This section describes a search for the biaxial strain in the (001) plane that brings the volume per atom of YNi2B2C (I4/mmm) to 10.44 Å³, with a tolerance of 0.02 Å³. All runs use PBEsol in VASP 6.6.1. No setting other than -3, -2, -1 and 0 % can be used in a run.

Starting at −3 %, the first result is 10.21 Å³. Because stretching a crystal usually gives it more volume and the current value is too low, −2 % is chosen for the next run. It yields 10.34 Å³. A linear estimate places the target at about −1.2 %. Since −1 % is the nearest setting available, the next run is made there, with a result of 10.45 Å³. The search therefore ends, the target of 10.44 Å³ having been reached within the tolerance after three runs.